## Finding the biaxial strain in the (100) plane at which Sr2HfRuO6 (C2/m) reaches a given volume per atom

The aim was to find the biaxial strain in the (100) plane at which the volume per atom of Sr2HfRuO6 (C2/m) reached 13.20 Å³, within 0.02 Å³. Calculations with MACE-MPA-0 in MACE were used to answer this. Runs were possible only at the following settings: -1, -0.5, 0, +0.5 and +1 %.

The first run, at 0 %, gave 13.27 Å³. The current value was too high, and stretching a crystal usually gives it more volume. Accordingly, -1 % was chosen as the next setting. Its run gave 13.10 Å³. From the last two runs, a linear estimate placed the target near -0.41 %. The nearest available setting, -0.5 %, gave 13.19 Å³. This met the tolerance, and no further runs were needed. In total, three runs were made.